# The mean nearest-neighbour distance of Al8Cu2PtRu (C222) as a function of biaxial strain in the (001) plane

At what biaxial strain in the (001) plane is the mean nearest-neighbour distance of Al8Cu2PtRu (C222) equal to 2.5166 Å, within 0.0010 Å? We settle this with r2SCAN calculations in GPAW. In this set of calculations, runs are possible at -2.25, -1.5, -0.75 and 0 % and nowhere in between.

A first run at 0 % comes out at 2.5408 Å. We are too high at the moment. Recall that stretching a crystal usually moves its atoms apart. Following that, we try −1.5 % next, which gives 2.5251 Å. A straight line through the last two runs reaches the target at about −2.31 %. The nearest available setting is −2.25 %, and it gives 2.5170 Å. That is within the tolerance, so the search ends here after three runs.